This section traces a search for the shear strain between [001] and [010] at which the mean nearest-neighbour distance of YSc4AlN6 (Pm) equals 2.1544 Å, within 0.0010 Å, based on PET-MAD-S 1.6 calculations performed in UPET. Calculations are available only at the following settings: 0, +1.2, +2.4 and +3.6 %.

The first run, at 0 %, gives 2.1690 Å.

A value that is too high at the very end of the range leaves only one direction open. The search accordingly moves to +2.4 %, where the result is 2.1550 Å.

The value falls within the tolerance, and the search stops here, having used two runs.